Finding the biaxial strain in the (110) plane that gives Zr3VC4 (Pm-3m) a target density

The task is to find the biaxial strain in the (110) plane at which Zr3VC4 (Pm-3m) has a density of 6.370 g/cm³, to within 0.020 g/cm³. The density is calculated with r2SCAN in VASP. Calculations can only be carried out at the following settings: -2, -1, 0, +1 and +2 %.

Starting at +1 %, we obtain 6.275 g/cm³.

The value so far is too low. Since stretching a crystal usually lowers its density, the next setting to try is 0 %, which gives 6.369 g/cm³. The search is therefore complete after two runs, with the result within the tolerance.